Our question: among 16 crystals of two elements, which one has a minimum direct gap of 2.03 eV, to within 0.20 eV? Each candidate is calculated separately with PBEsol in the unnamed plane-wave code.

Before starting, it helps to list what we already know: the mean atomic mass of every candidate.

```
candidate  structure  mean atomic mass (u)
PbF3           Fm-3m                  66.0
Nb2O5           Cmmm                  38.0
CdS              R3m                  72.2
IrAs2         P2_1/c                 114.0
Si5Ge7            C2                  54.1
Al2Os         I4/mmm                  81.4
CaF2            Pnnm                  26.0
TiO2          P3_121                  26.6
Si3N4          I-43d                  20.0
Sn3N4          Fd-3m                  58.9
HfS2          P2_1/c                  80.9
HfSe2         P2_1/c                 112.1
BaC2            C2/m                  53.8
Sn3N4           P31c                  58.9
OsP2            Pnnm                  84.1
Y2O3           P-3m1                  45.2
```

A useful pattern from earlier results: among crystals of two elements, a higher mean atomic mass mostly comes with a smaller minimum direct gap. We will use this as a guide. To begin, we take Si3N4, which gives 4.14 eV. Too high. The next candidate should have a higher mean atomic mass, so we take BaC2, at 53.8 u, and get 2.10 eV. This crystal matches the target closely enough, and the search is complete.